Tuning the density of NbCrSiC (R3m) by pressure

At which pressure does the density of NbCrSiC (R3m) reach 6.296 g/cm³, within 0.007 g/cm³? This was determined by PBEsol calculations in VASP 6.6.1. The setting may take the values 0, 1.5, 3 and 4.5 GPa and no others.

Starting at 4.5 GPa, the calculation returns 6.439 g/cm³. The result up to this point is too high. Given that pressure raises the density, the setting 3 GPa is taken next, and it gives 6.393 g/cm³. According to a straight line through the last two values, the target should be met at roughly -0.2 GPa. The run at 0 GPa, the nearest setting available, gives 6.300 g/cm³. This result is close enough to the target, within the stated tolerance, and the search ends at this point.